For GaSbBr6 (single layer), the biaxial strain in its plane was varied to bring the ionisation energy to 6.840 eV, within 0.020 eV. Each run was a PBE calculation in VASP 6.6.1. Calculations could be done only for the settings 0, +1.5, +3 and +6 %, and no values between or beyond these were available.

The search began at +1.5 %, with a result of 6.763 eV. The value was below the target. Since one run could not show the direction, a second run was made at +3 %, which gave 6.846 eV. This met the target of 6.840 eV within the tolerance, so the search was complete. By interpolating between the runs, I estimated that exactly 6.840 eV would be reached at about +2.89 %.